# Target mean nearest-neighbour distance of Si3N4 (P31c) and the biaxial strain in the (0001) plane that yields it

Using SevenNet with SevenNet-0, we locate the biaxial strain in the (0001) plane at which Si3N4 (P31c) reaches a mean nearest-neighbour distance of 1.729 Å to within 0.001 Å. The available settings are limited to -2.25, -1.5, -0.75 and 0 %.

Our starting point is 0 %, with a result of 1.740 Å.

So far the result is too high. From physics, stretching a crystal usually moves its atoms apart. This points to -1.5 %, and the run gives 1.729 Å. This satisfies the tolerance, and the search concludes.